At which biaxial strain in the (001) plane does the band gap of Ta2O5 (Pmm2) reach 2.082 eV, within 0.008 eV? Calculations with PBE in CP2K answer this. The crystal structures were relaxed with r2SCAN before these calculations. Values are available at -3, -2, -1 and 0 %. Other settings have no entries.

The first run, at 0 %, gives 2.020 eV. At the end setting of the first run, the value was too low. So the search can only move one way. -1 % comes next, with a result of 2.077 eV. The target is met within the tolerance. The search ends after two runs.